Our candidates are 9 crystals of space group Cm that contain selenium. The goal is a formation energy of −0.090 eV/atom, within 0.010 eV/atom. Each calculation uses PET-OMat-S+D3(BJ) in UPET and covers one crystal.

Here is the mean atomic mass of each candidate. These values are already known.

| candidate | mean atomic mass (u) |
|---|---|
| ZnCd5SeS5 | 72.23 |
| GaIn2Se2S | 81.56 |
| In6Te4Se3S2 | 100.02 |
| Ga8TeSe6S | 74.45 |
| Al2In4Se3S3 | 70.53 |
| In6Te2Se3S | 101.09 |
| Hg4Te3Se | 158.02 |
| Al3Se2S | 45.16 |
| Sc2BiSbTe2Se4 | 99.17 |

Earlier results give us a rule of thumb for crystals of space group Cm that contain selenium. When the mean atomic mass is higher, the formation energy is mostly higher too. This guides which candidate we try.

Our first calculation is for Al3Se2S. It gives −0.734 eV/atom.

Too low. The next candidate should have a higher mean atomic mass. We choose Hg4Te3Se, whose mean atomic mass is 158.02 u, and get −0.095 eV/atom.

So the search ends here, after two runs. This is the crystal we wanted.